To find a crystal among 13 crystals of space group Imm2 that contain nitrogen with a band gap of 2.180 eV (within 0.050 eV), candidates were calculated one after another at the PBE level using CP2K. Structural relaxation preceded these calculations and was done with PBEsol. The mean atomic mass of each candidate, which was already known, is listed in the following table.

| candidate | mean atomic mass (u) |
|---|---|
| HfTiMoN3 | 60.7 |
| Ga2InAsN2 | 59.5 |
| AlGaInN3 | 42.3 |
| Si3Ge3N8 | 29.6 |
| AlIn2N3 | 49.8 |
| Zr2Hf2CN3 | 74.2 |
| YScGaN3 | 40.9 |
| Ga2In3AsN4 | 61.5 |
| YSc3InN5 | 40.9 |
| YScAlN3 | 33.8 |
| TaVN2 | 65.0 |
| In3P2N | 70.1 |
| YScInN3 | 48.5 |

Among crystals of space group Imm2 that contain nitrogen, a higher mean atomic mass has mostly gone with a smaller band gap in earlier results, and the choice of candidates is guided by this. For the first candidate, HfTiMoN3, the calculation gives 0.000 eV. With the result below the target, we turned to Si3Ge3N8, whose mean atomic mass of 29.6 u is lower, and found 2.160 eV. This matches the target of 2.180 eV within the tolerance, so this crystal is the one in question.